### Matching a desired band gap across crystals that contain gallium

To find a crystal among 8 crystals that contain gallium with a band gap of 0.9 eV (within 0.1 eV), candidates were calculated one after another at the revPBE level using SIESTA. All calculations were carried out on structures that had been relaxed beforehand using PBEsol. The previously known mean atomic masses of the candidates are collected in the following table.

<table>
<tr><th>candidate</th><th>structure</th><th>mean atomic mass (u)</th></tr>
<tr><td>MgGaInO4</td><td>R3m</td><td>38.98</td></tr>
<tr><td>AlGaO3</td><td>I4/mcm</td><td>28.94</td></tr>
<tr><td>InGaZnO4</td><td>R3m</td><td>44.85</td></tr>
<tr><td>AlGa2N3</td><td>Cm</td><td>34.74</td></tr>
<tr><td>Ga2In2As3N</td><td>Pm</td><td>75.98</td></tr>
<tr><td>GaInCuO4</td><td>R3m</td><td>44.58</td></tr>
<tr><td>Ga6AsP5</td><td>P-4m2</td><td>54.01</td></tr>
<tr><td>GaInAsN</td><td>Pmc2_1</td><td>68.37</td></tr>
</table>

For crystals that contain gallium, earlier results indicate that the band gap is mostly smaller where the mean atomic mass is higher. We use this to guide the choice. Calculated first, MgGaInO4 has a band gap of 2.2 eV. The value lies above the target, and the next candidate, GaInAsN, has a higher mean atomic mass of 68.37 u. It yields 0.0 eV. On a linear estimate, the target should be met at a mean atomic mass near 56.35 u. Ga6AsP5, with a mean atomic mass of 54.01 u, is the nearest of the remaining crystals and gives 1.6 eV. The search therefore concludes without finding a suitable crystal. According to the guiding rule and the values obtained so far, the mean atomic mass of the wanted crystal should lie between 54.01 u and 68.37 u, but every untried candidate lies outside this window. The nearest value, 1.6 eV, was found for Ga6AsP5.